Task: find the share of N replaced by As that gave InN (wurtzite) a mean nearest-neighbour distance of 2.2021 Å, to within 0.0200 Å. The calculations were done with MACE-MPA-0 in MACE 0.3.16. Runs could be carried out only at 0, 33.3, 66.7, 83.3 and 100 %, so the search was restricted to these settings.

The search started with a run at 100 %, which gave 2.6822 Å. With the first run at the end of the available range and its result too high, every remaining candidate lay on one side. We took 83.3 % next and obtained 2.4766 Å. From the last two runs, a linear estimate put the target at about 61 %. The nearest setting we could use was 66.7 %. It gave 2.3602 Å.

A straight line through the last two runs reached the target at about 44 %. The nearest available setting was 33.3 %, which gave 2.2730 Å. The linear estimate from the last two runs was about 6 %. The closest setting available was 0 %, and it gave 2.1882 Å. The value was within the tolerance of the target, which ended the search.

For reference, the runs were tabulated as follows, in the sequence in which they were performed.

| share replaced (%) | mean nearest-neighbour distance (Å) |
|---|---|
| 100 | 2.6822 |
| 83.3 | 2.4766 |
| 66.7 | 2.3602 |
| 33.3 | 2.2730 |
| 0 | 2.1882 |